To find which of 16 crystals that contain niobium reaches a density of states near the Fermi level of 0.21 states/eV per atom within 0.02 states/eV per atom, the candidates are calculated one by one with LDA in GPAW. Before these calculations, all structures were relaxed with rev-vdW-DF2. Already known for all candidates, the mean atomic mass is collected in the table below.

| candidate | mean atomic mass (u) |
|---|---|
| NbWTeSe3 (P3m1) | 106.9 |
| NbWTe2S2 (P-6m2) | 99.3 |
| NbWS4 (P-6m2) | 67.5 |
| NbReTe4 (P-6m2) | 131.6 |
| ZrNbVS6 (P3m1) | 47.5 |
| NbFeS4 (P2/m) | 46.2 |
| NbWSeS3 (P3m1) | 75.3 |
| NbSiC2 (P-3m1) | 36.3 |
| NbS2 (R3m) | 52.3 |
| NbBiCl (P3m1) | 112.4 |
| NbFeSe4 (P2/m) | 77.4 |
| NbSi3SnC3 (P3m1) | 41.5 |
| TaNbTe4 (P-6m2) | 130.7 |
| NbReSe4 (P-6m2) | 99.2 |
| NbWP2Cl2 (P-6m2) | 68.3 |
| NbVTe2Se2 (P-6m2) | 92.8 |

The choice of the next candidate draws on earlier results for crystals that contain niobium: there, a higher mean atomic mass mostly accompanies a higher density of states near the Fermi level.

1. With ZrNbVS6 as the first candidate, the result is 0.48 states/eV per atom.
2. Next comes NbSiC2, chosen for its lower mean atomic mass of 36.3 u because the last result was too high, and it yields 0.20 states/eV per atom.

With this result inside the tolerance, the search among crystals ends after two runs.